We search 9 crystals that contain carbon for a refractive index of 1.719, allowing a deviation of 0.040. The calculations, one candidate at a time, use r2SCAN in the unnamed code. The following table shows the minimum direct gap for each candidate, as obtained in earlier calculations.

<table>
<tr><th>candidate</th><th>structure</th><th>minimum direct gap (eV)</th></tr>
<tr><td>Al4C3</td><td>R-3m</td><td>2.4</td></tr>
<tr><td>CaZnC2O6</td><td>R-3</td><td>5.7</td></tr>
<tr><td>MgC2</td><td>rutile</td><td>3.3</td></tr>
<tr><td>SiC</td><td>P6_3mc</td><td>3.8</td></tr>
<tr><td>CaCdC2O6</td><td>R-3</td><td>5.0</td></tr>
<tr><td>CuCSN</td><td>R3m</td><td>2.8</td></tr>
<tr><td>GeC</td><td>P6_3mc</td><td>3.5</td></tr>
<tr><td>SiC</td><td>zinc blende</td><td>5.0</td></tr>
<tr><td>CaMgC2O6</td><td>R-3</td><td>6.2</td></tr>
</table>

Among crystals that contain carbon, earlier results show that the refractive index is mostly lower when the minimum direct gap is larger, which gives us a sensible order in which to test the candidates.

The first candidate is Al4C3, and the calculation gives 2.691. The result lies above the target. Following the rule of thumb, we pick a crystal whose minimum direct gap is larger, namely CaCdC2O6 (5.0 eV), and obtain 1.693. That makes this crystal the one sought, and no further candidates need to be checked.